# Finding the right biaxial strain in the (0001) plane for the density of AlGaIn2O6 (P-6m2)

For AlGaIn2O6 (P-6m2), we want a density of 6.114 g/cm³ (within 0.010 g/cm³) and ask which biaxial strain in the (0001) plane gives it. Calculations with PBE in the unnamed plane-wave code were used to find out. The runs were limited to -1, 0, +1 and +2 %, so no other settings were available to us.

We started at 0 % and got 6.041 g/cm³.

Since stretching a crystal usually lowers its density and our value was too low, it made sense to try -1 % next. That run gave 6.109 g/cm³. We stopped here, since this result is within the tolerance. In total the search took two runs.